**How the biaxial strain in the (001) plane controls the volume per atom of ZnCd3Te4 (Cm)**

The target is a volume per atom of 31.79 Å³ for ZnCd3Te4 (Cm), with a tolerance of 0.10 Å³. The setting to be varied is the biaxial strain in the (001) plane. All runs use bond-order in LAMMPS 22 Jul 2025. Only the settings -3, -1.5, 0, +1.5 and +3 % can be computed. Values between them are not available.

A first calculation at +3 % yields 33.29 Å³.

The current value is too high. We recall that stretching a crystal usually gives it more volume. This points to 0 % as the next setting, and the calculation gives 32.28 Å³.

A linear estimate from the last two results points to about -1.5 %. We take the closest setting, -1.5 %, and obtain 31.75 Å³.

That value falls within the tolerance, and the search stops here.